## Finding the biaxial strain in the (0001) plane at which MgZnSe2 (P3m1) reaches a target maximum zone-centre phonon frequency without LO shift

Here the biaxial strain in the (0001) plane is varied until the maximum zone-centre phonon frequency without LO shift of MgZnSe2 (P3m1) comes to 309.0 cm⁻¹, allowing 0.8 cm⁻¹ either way. Each run is a PET-OMAD-S+D3(BJ) calculation in UPET 0.3.1. Runs can be set up at -1.6, -0.8, 0, +0.8 and +1.6 %, but not at any setting other than these.

Starting at −1.6 %, the calculation gives 314.3 cm⁻¹. The first run used a setting at one end of the range, and its value came out too high. That leaves only the settings on one side, so the next run uses −0.8 %. It gives 308.7 cm⁻¹.

That is within tolerance of the target, so the search stops here. Exactly 309.0 cm⁻¹ would lie at about −0.843 %, judging by interpolation between the runs.